### Finding the strain along [001] under uniaxial stress that gives TaCo2 (cubic Laves) the wanted density

I looked for the strain along [001] under uniaxial stress at which TaCo2 (cubic Laves) has a density of 13.080 g/cm³, within 0.009 g/cm³. The runs used PBE in VASP. The calculations can only be done at 0, +1.2, +2.4 and +3.6 %, so those are the values to pick from.

First I tried +3.6 %. The result was 12.900 g/cm³. We are too low at this point. It is known that stretching a crystal usually lowers its density. That points to +2.4 %, which gives 12.961 g/cm³. A straight line through the two latest results hits the target near +0.1 %. The nearest setting is 0 %, and there the result was 13.081 g/cm³. This lies within the tolerance of the target. The search took three runs.